## Screening crystals that contain indium for a chosen value of band gap

This entry records a search among 14 crystals that contain indium for a band gap of 1.454 eV, within 0.100 eV. I run HSE06@PBE in GPAW for one candidate at a time. The geometries come from an earlier relaxation with PBEsol. For each candidate the table gives the known mean atomic mass.

```
candidate           mean atomic mass (u)
Al2GaIn2P5 (C2)                       51
Na2In2GeS6 (Cc)                       49
Ga2In3P5 (Imm2)                       64
Al2In3SbAs4 (Cm)                      82
AlGa3In2N6 (P3m1)                     46
In2BrCl (R-3m)                        86
LiInO2 (R-3m)                         38
Al2In4As3P3 (Pmm2)                    69
In2S3 (P6_1)                          65
AlIn2P3 (I-4m2)                       58
NaInI2O6 (Pc)                         49
AlInO3 (P6_3/mmc)                     38
YAl2InO6 (R32)                        35
Al2InAs3 (I-4m2)                      66
```

In earlier results for crystals that contain indium, the mean atomic mass and the band gap mostly move in opposite directions, with a higher mean atomic mass usually meaning a smaller band gap. This guides my choice.

The first candidate is YAl2InO6, and its band gap comes out as 3.951 eV.

To bring the value down I go to a higher mean atomic mass: Al2InAs3 at 66 u gives 1.775 eV.

Drawing a straight line through the two most recent results, the target corresponds to a mean atomic mass of roughly 71 u. Of the candidates left, Al2In4As3P3 (69 u) is nearest, and its result is 1.381 eV.

I stopped here, since this crystal fits the target of 1.454 eV.